Sought: which of 12 crystals of space group I4/mmm has a density of 18.09 g/cm³, within 0.30 g/cm³. The density is calculated with PBE in VASP, one candidate at a time.

Listed below is the mean atomic mass of each candidate, known beforehand.

```
candidate  mean atomic mass (u)
Cu3O2                        45
Sn2Te3O                     106
Al4Fe3Co                     42
Cd3W                        130
Zr                           91
LiY3                         68
AlSe3                        66
Ge2Sb3Se                     98
Al2Si                        27
Al2SiCl2                     31
Sn4SeS3                      81
Au                          197
```

Among crystals of space group I4/mmm, a higher mean atomic mass has mostly gone with a higher density in earlier results. The choice is guided by this.

For Sn2Te3O, taken first, the density is 5.49 g/cm³.

To bring the result up, Au is calculated next, with a higher mean atomic mass of 197 u. It gives 18.23 g/cm³.

With this, a crystal matching the target of 18.09 g/cm³ is identified. The search ends here.